Among 10 crystals that contain silicon, we searched for one with a bulk modulus of 203.0 GPa, within 6.0 GPa, calculating the bulk modulus with PBEsol in VASP for one candidate at a time.

The volume per atom of each candidate, known from earlier calculations, is listed below.

| candidate | volume per atom (Å³) |
|---|---|
| LaSiGe (P6_3/mmc) | 22.10 |
| CrSi2 (P6_422) | 11.59 |
| SnSiO3 (R-3) | 13.47 |
| CoSi (NiAs type) | 12.03 |
| Ni2Si (I4/mmm) | 12.09 |
| Ru2Si (P-62m) | 13.25 |
| Na2CdSiS4 (I-42m) | 23.94 |
| Ni4Si5Ge3 (P-43m) | 13.89 |
| MoSiGe (P4/nmm) | 14.07 |
| CoPtSi4 (P4/mmm) | 14.08 |

Among crystals that contain silicon, a larger volume per atom had mostly gone with a lower bulk modulus in earlier results, and this was used to select the next candidate. For Ni4Si5Ge3, calculated first, the bulk modulus came out as 143.4 GPa. As the result was too low, CrSi2 followed, with a smaller volume per atom of 11.59 Å³. It gave 211.2 GPa. Drawing a straight line through the last two results gave an estimated volume per atom of about 11.87 Å³. The closest remaining candidate was CoSi, with 12.03 Å³, which gave 198.9 GPa. The search among crystals ended here, as this candidate matched the target within the tolerance.